# Matching a chosen change in volume per atom within a set of point defects in crystals that contain molybdenum

The question here is which of 9 point defects in crystals that contain molybdenum has a change in volume per atom of 5.355 %, within 0.200 %. We calculate the change in volume per atom one candidate at a time, with rVV10 in VASP 6.6.1. Here is the distance to the site's neighbours for each candidate, as found in earlier calculations.

```json
[
  {"candidate": "MoTe2", "crystal structure": "P6_3/mmc", "defect": "Bi-doped, cell of 24 atoms", "mean distance to neighbours (Å)": 3.108},
  {"candidate": "ZrMoTe4", "crystal structure": "P2_1/m", "defect": "25% Ta", "mean distance to neighbours (Å)": 2.855},
  {"candidate": "ZrMo3Te8", "crystal structure": "Pm", "defect": "Bi-doped, cell of 24 atoms", "mean distance to neighbours (Å)": 2.992},
  {"candidate": "TiMoSe2S2", "crystal structure": "P3m1", "defect": "As-doped, cell of 24 atoms", "mean distance to neighbours (Å)": 2.584},
  {"candidate": "Mo2Te3Se", "crystal structure": "P3m1", "defect": "16.7% Sb", "mean distance to neighbours (Å)": 2.844},
  {"candidate": "NbMoSe4", "crystal structure": "Pmma", "defect": "25% Fe", "mean distance to neighbours (Å)": 2.496},
  {"candidate": "WMo3Te6Se2", "crystal structure": "P3m1", "defect": "Bi-doped, cell of 36 atoms", "mean distance to neighbours (Å)": 3.007},
  {"candidate": "MoSnS4", "crystal structure": "P-6m2", "defect": "25% Cl", "mean distance to neighbours (Å)": 2.851},
  {"candidate": "WMoTe4", "crystal structure": "P-3m1", "defect": "Bi-doped, cell of 36 atoms", "mean distance to neighbours (Å)": 2.920}
]
```

Among point defects in crystals that contain molybdenum, a larger distance to the site's neighbours has mostly gone with a larger change in volume per atom in earlier results, and the search uses this to choose candidates.

The first candidate is Mo2Te3Se with 16.7% Sb, and its change in volume per atom comes out at -1.527 %. We need to go up, so we try Bi-doped MoTe2, whose distance to the site's neighbours of 3.108 Å is larger. The calculation gives 5.283 %. That matches 5.355 % within the tolerance, so this crystal is the one, found after two runs.